At which pressure does the density of Ni3Pt (Cu3Au type) reach 12.871 g/cm³, within 0.020 g/cm³? Calculations with PBE in Quantum ESPRESSO are used to answer this question. Calculations are available only at the following settings: 0, 2, 4 and 6 GPa.

At 0 GPa, the starting point, the calculation returns 12.634 g/cm³. It is well established that pressure raises the density. As the current result was too low, the setting 2 GPa was the sensible next choice, and it returned 12.748 g/cm³. A straight line through the previous two results meets the target at approximately 4.2 GPa. Running at the nearest available setting, 4 GPa, gives 12.878 g/cm³. That is close enough to the target of 12.871 g/cm³, so the search stops after three runs.